Exercise: at which biaxial strain in the (0001) plane does the density of Pt3Se5S (P3m1) reach 9.757 g/cm³, within 0.005 g/cm³? We answer this with LDA calculations in SIESTA. Consider only 0, +1, +2 and +3 %, since runs at any other setting are not possible here.

A first calculation at 0 % gives 9.827 g/cm³. The value so far is too high. Since stretching a crystal usually lowers its density, the next setting is +2 %. It gives 9.760 g/cm³. The result is within the tolerance of the target value, so no further run is needed. The search took two runs.